### Finding a suitable volume per atom among crystals that contain lutetium

The task is to find, among 15 crystals that contain lutetium, a crystal whose volume per atom is 22.71 Å³, to within 0.50 Å³. Each candidate is calculated in turn with WC in SIESTA.

For each candidate we already know the mean atomic mass, as the following table shows.

| candidate | structure | mean atomic mass (u) |
|---|---|---|
| LuTaO4 | C2/c | 70 |
| LuAg | CsCl type | 141 |
| LuBO3 | R-3c | 47 |
| LuB2 | P6/mmm | 66 |
| LuYO3 | I4/mcm | 62 |
| LuScO3 | I4/mcm | 54 |
| LuBi | rock salt | 192 |
| LuN | rock salt | 94 |
| LuScO3 | P3m1 | 54 |
| LuF3 | ReO3 type | 58 |
| Lu2ScAlO6 | C2/m | 52 |
| LuTaO4 | P2/c | 70 |
| LuYN2 | P-3m1 | 73 |
| LuAuSn | half-Heusler | 164 |
| La2LuYO6 | P3m1 | 64 |

Earlier results for crystals that contain lutetium show that those with a higher mean atomic mass mostly have a larger volume per atom, and this guides the choice of candidates. For the first candidate, LuN, the volume per atom is 13.08 Å³. As the value falls short of the target, a crystal with a higher mean atomic mass is chosen next. This is LuAuSn, at 164 u, and the result is 23.63 Å³. A straight line through the last two results puts the target at a mean atomic mass of about 158 u. Of the remaining candidates, LuAg comes nearest, with 141 u, and gives 21.37 Å³. After three runs, it is worth taking stock. The rule behind the search, together with the values computed so far, places the wanted mean atomic mass between 141 u and 164 u. None of the candidates left to try has a value in that interval, so the search stops at this point. Of the crystals computed, LuAuSn came closest, at 23.63 Å³.